Which of these 12 crystals that contain selenium comes to a density of 4.40 g/cm³ within 0.06 g/cm³? Candidates are taken one at a time, with MACE-MPA-0 calculations in MACE 0.3.16. For guidance, the known mean atomic mass of each candidate:

```json
[
  {"candidate": "SiSnSe4 (Fmm2)", "mean atomic mass (u)": 77.1},
  {"candidate": "La4Se3N2 (Pnnm)", "mean atomic mass (u)": 91.2},
  {"candidate": "Cu2SeO5 (C2/m)", "mean atomic mass (u)": 35.8},
  {"candidate": "CdAg2SiSe4 (Ama2)", "mean atomic mass (u)": 84.0},
  {"candidate": "CdCu2SiSe4 (I-4)", "mean atomic mass (u)": 72.9},
  {"candidate": "LaLuMgSe4 (I4mm)", "mean atomic mass (u)": 93.4},
  {"candidate": "Cd2SeSO8 (Amm2)", "mean atomic mass (u)": 38.7},
  {"candidate": "AlGaCu2Te2Se2 (C2)", "mean atomic mass (u)": 79.6},
  {"candidate": "La2TiAlSe6 (P4/mmm)", "mean atomic mass (u)": 82.6},
  {"candidate": "Cd6SeS5 (P3m1)", "mean atomic mass (u)": 76.1},
  {"candidate": "Li2Pd3Se8S (R-3m)", "mean atomic mass (u)": 71.2},
  {"candidate": "CoAuSe2 (R3m)", "mean atomic mass (u)": 103.5}
]
```

Previous results suggest that, for crystals that contain selenium, the density is mostly higher where the mean atomic mass is higher. Candidates are picked with this in mind.

The calculation for CdAg2SiSe4, the first candidate, gives 5.24 g/cm³.

Since that is too high, Li2Pd3Se8S is run next for its lower mean atomic mass (71.2 u). It gives 5.36 g/cm³.

Against expectation, Li2Pd3Se8S lands further from the target. Mean atomic mass is evidently not the only factor, and the search continues. Since that is too high, Cd2SeSO8 is run next for its lower mean atomic mass (38.7 u). It gives 4.40 g/cm³.

This is the crystal we were looking for, so the search stops here.